Screening films that contain lithium for a target band gap

Target: a band gap of 0.862 eV, within 0.090 eV, among 13 films that contain lithium. Candidates are calculated one at a time with PBE in Quantum ESPRESSO 7.5. Earlier calculations give the following values of mean nearest-neighbour distance for the candidates.

```
candidate,crystal structure,film,mean nearest-neighbour distance (Å)
LiInO(110),P4/mmm,10.7 Å,2.11
LiGaO2(110),P4/mmm,8.5 Å,1.97
Li2Ag3Pb5(110),–,"13 Å, Li at the surface",3.07
Li2Sc3Au4(001),–,"13 Å, Li at the surface",2.92
LiInO2(001),I4_1/amd,9.5 Å,2.18
Na3Li3Bi2(11-20),P-6m2,10.4 Å,2.95
LiAg(110),CsCl type,11.2 Å,2.71
Li3PSe2S2(110),Fmm2,11.6 Å,2.25
LiMg2(0001),P6_3/mmc,15.1 Å,3.09
Li2AlPd(110),F-43m,6.5 Å,2.55
LiGeBO4(100),I-4,11.4 Å,1.58
LiBC(11-20),P6_3/mmc,5.5 Å,1.71
LiBiO3(11-20),R-3c,5.5 Å,2.00
```

Among films that contain lithium, a larger mean nearest-neighbour distance mostly goes with a smaller band gap, according to earlier results. The search uses this. First candidate: Li2AlPd(110). Its band gap is 0.000 eV. Below target. LiInO(110), whose mean nearest-neighbour distance is smaller at 2.11 Å, gives 0.000 eV. The value is too low. LiBC(11-20), with a smaller mean nearest-neighbour distance of 1.71 Å, comes next and gives 0.811 eV. This is the crystal that was sought. The search ends.